The task is to find which of 13 crystals of space group Pm that contain phosphorus has a longitudinal speed of sound of 6.40 km/s, to within 0.08 km/s. Calculations with r2SCAN in the unnamed code give the longitudinal speed of sound of one candidate at a time. The following table gives the known mean atomic mass of all candidates.

```
candidate      mean atomic mass (u)
Al2In2As3P                    67.42
GaInAsP                       72.61
GaIn3As2P2                    78.25
In2AsP                        83.88
Al4SbAsP2                     45.82
Ga3InAs2P2                    66.97
Ga4Sb2AsP                     78.54
Ga4SbAsP2                     67.19
Al3In3SbAs2P3                 65.83
AlGaIn2P4                     56.28
Al3GaP4                       34.32
Al4As3P                       45.46
In4As3P                       89.38
```

The choice follows a trend from earlier results for crystals of space group Pm that contain phosphorus: those with a higher mean atomic mass mostly have a lower longitudinal speed of sound.

1. The search starts with AlGaIn2P4, whose longitudinal speed of sound comes out at 5.73 km/s.
2. Too low, so we pick a crystal with a lower mean atomic mass. The choice is Al4SbAsP2, at 45.82 u, which gives 6.38 km/s.

This crystal fits the target of 6.40 km/s, and the search concludes after two runs in total.